### Exercise: screening crystals of space group I-4 for a chosen effective hole mass

Which of 12 crystals of space group I-4 has an effective hole mass of 0.29 mₑ, within 0.03 mₑ? I calculate the effective hole mass with PBEsol in GPAW, one candidate at a time.

From earlier calculations I already know the minimum direct gap of every candidate:

| candidate | minimum direct gap (eV) |
|---|---|
| MgCuAgSiSe4 | 0.65 |
| Si9C | 1.00 |
| GeSnS4 | 1.97 |
| In2CdSe4 | 0.85 |
| AlGaHgSe4 | 1.35 |
| ZnAg2SnS4 | 0.37 |
| LiZnPSe4 | 2.00 |
| AlCdSbS4 | 1.45 |
| Li2AlInSe4 | 2.16 |
| Cd4HgTe5 | 0.39 |
| Si4Ge5Sn | 1.10 |
| Mg2SiSnN4 | 2.42 |

To pick candidates, I rely on what earlier results show for crystals of space group I-4: those with a larger minimum direct gap mostly have a larger effective hole mass.

I start with LiZnPSe4. The calculation gives 0.71 mₑ.

Since the value is too high, I move to Si4Ge5Sn, whose minimum direct gap is smaller at 1.10 eV. The result is 0.12 mₑ.

The last two results, joined by a straight line, point to a minimum direct gap of about 1.36 eV. I pick AlGaHgSe4, the nearest remaining candidate with 1.35 eV, which gives 0.29 mₑ.

That fits 0.29 mₑ within the tolerance, and the search ends after three runs.